Here we have 11 films with (001) faces, and we look for one with an ionisation energy of 6.983 eV, within 0.100 eV. The ionisation energy is calculated for one candidate at a time with r2SCAN in VASP. From earlier calculations we already know the band gap of each candidate. Here they are:

```
candidate,crystal structure,film,band gap (eV)
BiS2(001),C2/m,13.2 Å,1.494
CsK2I3(001),–,"12 Å, K at the surface",4.183
MgTiO3(001),C2/m,12.7 Å,3.358
BeO(001),P4_2/mnm,5.4 Å,6.089
BaBr2(001),Pnma,19.7 Å,4.927
Th2CeO6(001),Immm,17.5 Å,1.916
TaNO(001),C2/m,19.2 Å,2.079
ZnSi2SnO6(001),C2/c,5.1 Å,4.485
NaReO4(001),I4_1/a,11.5 Å,3.816
Al2Si2O7(001),C2/c,8.8 Å,5.456
Cs2Se(001),Pnma,5.3 Å,1.656
```

We can use a trend seen in earlier results for films with (001) faces. Those with a larger band gap mostly have a higher ionisation energy, which tells us where to look.

The first candidate is Cs2Se(001), which gives 2.259 eV. To bring the value up, we go to a crystal with a larger band gap: BeO(001), at 6.089 eV. This gives 7.377 eV. Following a straight line through the two latest results, we want a band gap near 5.748 eV. Al2Si2O7(001), with 5.456 eV, is the closest one left. It gives 6.984 eV. This crystal matches the target of 6.983 eV, so we are done after three runs.